How to screen crystals of space group C2 for a target formation energy

Here we look for a crystal with a formation energy of -0.8061 eV/atom, within 0.1000 eV/atom, among 17 crystals of space group C2. One candidate at a time is calculated with SevenNet-l3i5 using SevenNet 0.13.0.

Earlier calculations give the volume per atom of each candidate, listed in the table below.

\begin{tabular}{lr}
\hline
candidate & volume per atom (Å³) \\
\hline
TiSi2O6 & 15.5 \\
TiC2O6 & 10.2 \\
LuYGe2O7 & 14.1 \\
HfSiO4 & 20.5 \\
LuScSi2O7 & 12.2 \\
Al4Ga8C3 & 19.4 \\
PtSn3Se2S6 & 24.2 \\
HfSi2Ge2Sn3O16 & 10.4 \\
Sc3InSi4O14 & 12.0 \\
SiGe3S8 & 24.4 \\
TiGe2O6 & 16.3 \\
Nb4AsP3 & 16.6 \\
SiGe3O8 & 15.6 \\
AlAgTeS & 26.1 \\
Al8Cu2PtRu & 15.5 \\
GeCO4 & 14.5 \\
MgGa2Se2S2 & 24.6 \\
\hline
\end{tabular}

Among crystals of space group C2, those with a larger volume per atom have mostly shown a higher formation energy in earlier results. That rule guides the choice here. We begin with TiGe2O6. Its calculated formation energy is -2.0860 eV/atom. That falls short, so the next candidate is HfSiO4, with a larger volume per atom of 20.5 Å³. Its result is -3.0086 eV/atom. The result for HfSiO4 moved away from the target, against the rule of thumb. So volume per atom is not all that counts, and the search continues. Because the result is too low, we choose AlAgTeS, whose volume per atom of 26.1 Å³ is larger. Its result is -0.5303 eV/atom. Next, we draw a straight line through the last two results. It meets the target near a volume per atom of 25.5 Å³, so we take MgGa2Se2S2, the closest remaining candidate at 24.6 Å³, and get -0.8447 eV/atom. This is the crystal we were looking for, so the search is finished.